Find which of 9 crystals of space group R-3m has a minimum direct gap within 0.10 eV of 1.05 eV. Each candidate is calculated in turn, using WC in SIESTA. All structures were first relaxed using r2SCAN.

Each candidate's mean atomic mass is already available and is listed here.

| candidate | mean atomic mass (u) |
|---|---|
| K2SrC2O6 | 26.0 |
| K2CaC2O6 | 21.7 |
| K4HgP2 | 59.8 |
| CaLaPO | 56.5 |
| LaCdPO | 74.6 |
| InAgO2 | 63.7 |
| LaMgPO | 52.5 |
| K2MgC2O6 | 20.2 |
| TiSn3S8 | 55.0 |

For crystals of space group R-3m, earlier results show the minimum direct gap is mostly smaller where the mean atomic mass is higher. That points the way.

1. The first candidate is InAgO2. Its minimum direct gap comes out at 0.93 eV.
2. Below target, so the next candidate has a lower mean atomic mass. This is K4HgP2, at 59.8 u, giving 1.10 eV.

Result: K4HgP2 gives 1.10 eV, which meets the target. Two runs were needed in all.